This entry records a search among 13 crystals with the rock-salt structure for one with a Fermi velocity of 7.603 ×10⁵ m/s, to within 0.400 ×10⁵ m/s. Candidates are calculated one after another using LDA (VWN) in FLEUR. The crystal structures were relaxed beforehand with r2SCAN.

The mean atomic mass of each candidate, known beforehand, is given in the table below.

```
candidate	mean atomic mass (u)
AlAs	51
LiO	11
BeTe	68
ZnSe	72
VN	32
GaSb	96
CdTe	120
SiSn	73
VCl	43
GaAs	72
VC	31
AlP	29
ZnS	49
```

Previous results for crystals with the rock-salt structure point to a common tendency, namely that a higher mean atomic mass mostly accompanies a higher Fermi velocity. This informs the choice.

First, LiO was calculated, giving 2.585 ×10⁵ m/s.

The value lies below the target. The next calculation was for AlAs, which has a higher mean atomic mass (51 u), and the result was 7.494 ×10⁵ m/s.

This identifies the crystal in question, and no further candidates were examined.